**Screening crystals that contain gallium by band gap**

This entry searches 13 crystals that contain gallium for one whose band gap is 1.393 eV to within 0.060 eV. Candidates are calculated one after another with PBEsol+D3(BJ), using SIESTA. Values of the formation energy from earlier calculations are available for all candidates and are shown below.

| candidate | structure | formation energy (eV/atom) |
|---|---|---|
| AlGa3In2N6 | Cm | -0.7314 |
| Ga2InN3 | Imm2 | -0.5822 |
| GaInSe2 | R3m | -0.4819 |
| GaCuS2 | I-42d | -0.7239 |
| Ga2InN3 | Cm | -0.5916 |
| GaSe | P6_3/mmc | -0.5502 |
| Ga2O3 | R-3c | -2.0171 |
| AlGa3P4 | P-43m | -0.3928 |
| Ga2InSb3 | Imm2 | -0.0429 |
| Ga2O3 | Cmcm | -1.7958 |
| AlGa6As5N2 | Cm | -0.2996 |
| Ga4SbAsP2 | R3m | -0.2130 |
| GaHgSbSe | R3m | -0.2020 |

Within crystals that contain gallium, previous results suggest that a higher formation energy usually comes with a smaller band gap, so the formation energy serves as a guide. The search opens with Ga2InN3 (Cm), for which the result is 0.880 eV. To bring the result up, a crystal with a lower formation energy is needed, and AlGa3In2N6, with a formation energy of -0.7314 eV/atom, gives 1.116 eV. Since the result lies below the target, the next candidate should have a lower formation energy. The crystal Ga2O3 (Cmcm), with -1.7958 eV/atom, gives 1.308 eV. The value is too low, which points to a lower formation energy. The next choice, Ga2O3 (R-3c) at -2.0171 eV/atom, yields 2.583 eV. After four runs, the closest result remains that of Ga2O3 (Cmcm), at 1.308 eV. The search rule and the values obtained so far indicate that the wanted crystal has a formation energy between -2.0171 eV/atom and -1.7958 eV/atom, and as no untried candidate lies in that range, the search ends without a match.